The aim was to find, among 10 crystals that contain nickel, one whose mean nearest-neighbour distance is 2.36 Å to within 0.02 Å, calculating candidates one after another with PBEsol in Quantum ESPRESSO. The table gives the known mean atomic mass of every candidate.

| candidate | structure | mean atomic mass (u) |
|---|---|---|
| FeCo2Ni | Pmm2 | 58.1 |
| In8NiCuAg2 | P422 | 104.7 |
| Mn3NiAs | P4/mmm | 59.7 |
| YNi2SiB2 | I4/mmm | 42.7 |
| Al2NiW | Heusler | 74.1 |
| ZnNiRu2 | P4/mmm | 81.6 |
| MnNiO2 | P4/mmm | 36.4 |
| CoNiO2 | R-3m | 37.4 |
| MnNiPt | P3m1 | 102.9 |
| Mn2Ni | P4/nmm | 56.2 |

For crystals that contain nickel, earlier results show a larger mean nearest-neighbour distance mostly where the mean atomic mass is higher, so this trend guides the search. We started with MnNiO2, which gives 2.07 Å. The result is under the target, so the next choice was Mn3NiAs, with its higher mean atomic mass of 59.7 u. It gives 2.36 Å. With this the target of 2.36 Å is met within the tolerance, and this crystal is the answer.